Finding the strain along [010] under uniaxial stress that gives BaSrHf2O6 (P4/mmm) a target volume per atom

A volume per atom of 14.66 Å³, within 0.01 Å³, is targeted for BaSrHf2O6 (P4/mmm) by varying the strain along [010] under uniaxial stress. All runs were made in the unnamed code with PBE. It should be kept in mind that calculations are possible at -2, -1, 0, +1 and +2 % and at no other settings.

The first run, at 0 %, gives 14.59 Å³. The value so far is too low. Since stretching a crystal usually gives it more volume, the next run uses +2 %, which gives 14.73 Å³.

A linear estimate from the last two runs puts the target at about +1.0 %. The closest setting available, +1 %, was used and gives 14.66 Å³. The target of 14.66 Å³ is thus met within tolerance, and the search stops here.